Goal: a density of states near the Fermi level of 0.84 states/eV per atom, to within 0.03 states/eV per atom. The candidates are 11 crystals that contain ruthenium. rev-vdW-DF2 calculations in VASP 6.6.1 are run for one at a time. Structure relaxation was done separately, with PBEsol.

The table lists the known mean atomic mass of each candidate:

| candidate | mean atomic mass (u) |
|---|---|
| RuWO4 (Cmmm) | 58 |
| La2AlRuO6 (P4/mmm) | 50 |
| SrCaRu2O6 (Amm2) | 43 |
| NbCoAgRu (Pmmm) | 90 |
| AlNiCuRu (P4mm) | 63 |
| CoNiPtRu (Pmmm) | 103 |
| Al5Ni2CuRu2 (P2/m) | 52 |
| Cr3RuAs4 (P2/m) | 70 |
| BaSrRu2O6 (Imm2) | 52 |
| Sr2ZrRuO6 (I4/m) | 46 |
| AlCoCuRu (P4mm) | 63 |

Among crystals that contain ruthenium, a higher mean atomic mass mostly goes with a higher density of states near the Fermi level. Earlier results show this. We use it to pick the next candidate.

The search begins with Cr3RuAs4. It gives 0.64 states/eV per atom. Below target, so the search turns to a higher mean atomic mass. NbCoAgRu has 90 u and gives 0.70 states/eV per atom. That is too low. So a crystal with a higher mean atomic mass comes next: CoNiPtRu, whose mean atomic mass is 103 u. It gives 1.68 states/eV per atom. The search ends here without a match. From the results so far and the rule behind the search, the wanted crystal should have a mean atomic mass between 90 u and 103 u. None of the untried candidates falls in that range. The closest result came from NbCoAgRu, at 0.70 states/eV per atom.